Among 9 single layers, the search looks for one whose electron affinity comes to 5.405 eV, give or take 0.050 eV, calculating candidates one by one with r2SCAN in the unnamed plane-wave code. These calculations started from structures already relaxed with r2SCAN+D3(BJ). Each candidate's band gap has been calculated before, and those values are collected below.

```
candidate   band gap (eV)
ZrHf2Te2S4          0.828
Nb3ReSe8            0.205
Zr3Hf2S10           1.538
InTe                1.953
WS2                 1.968
Sn3TeSe8            0.578
HfTiSe4             0.185
ZrHfTeS3            0.171
ScSiSe3             1.627
```

For single layers, previous calculations show that those with a larger band gap usually have a smaller electron affinity, and the search makes use of this trend. The calculation begins with InTe and returns 3.709 eV. That is too low, so the next candidate should have a smaller band gap: HfTiSe4, with 0.185 eV. It gives 5.386 eV. With that, the target of 5.405 eV is met within the tolerance, and the search has found its crystal after two runs.